The task here is to pick out, from 10 crystals of space group P31m that contain oxygen, one with an elastic constant C13 of 78.36 GPa to within 3.00 GPa. The elastic constant C13 is calculated one crystal after another, using MACE-MPA-0 in MACE. We already have the volume per atom for all candidates from earlier calculations:

| candidate | volume per atom (Å³) |
|---|---|
| CaZn5O6 | 13.184 |
| MgZn2Cd3O6 | 14.562 |
| Zn6Te5O | 25.669 |
| MgZn5O6 | 12.361 |
| Cd5CuO6 | 16.089 |
| Li4CS6O | 16.748 |
| Na2SO | 17.938 |
| Na2TeO | 23.406 |
| Zn5CuO6 | 12.364 |
| Na2SeO | 20.298 |

Guide for the choice: in earlier results for crystals of space group P31m that contain oxygen, those with a larger volume per atom mostly have a lower elastic constant C13.

Candidate 1 is Na2TeO, with an elastic constant C13 of 9.30 GPa. That's too low, so next is a crystal with a smaller volume per atom: MgZn2Cd3O6, at 14.562 Å³. It gives 78.91 GPa. That is the one. Finished after two runs.